At what share of Ge replaced by Si does the volume per atom of Ni2PdPtGe4 (Pm) come to 13.768 Å³, within 0.070 Å³? Calculations with r2SCAN in VASP 6.6.1 answer this. Results are available solely for 0, 25, 50, 75 and 100 %.

Initially, at 25 %, the value is 14.476 Å³. The result exceeds the target, and a single run fixes no direction, so a trial at 75 % is made, giving 13.797 Å³. This meets the target within the tolerance and concludes the search.